Calculations with PBE+D3(BJ) in VASP are used to find the biaxial strain in the (001) plane at which the density of SbSI (Pnma) comes to 5.426 g/cm³, to within 0.010 g/cm³. Calculations are available only at -1, 0, +1 and +2 %.

The first run, at 0 %, gives 5.395 g/cm³. The value obtained so far is too low. Since stretching a crystal usually lowers its density, the next setting is −1 %, which gives 5.455 g/cm³. The target of 5.426 g/cm³ lies between the results for −1 % and 0 %, which are neighbouring settings, but neither result is within the tolerance. The closer of the two is −1 %, with 5.455 g/cm³. Linear interpolation between the two results reaches the target at about −0.5 %.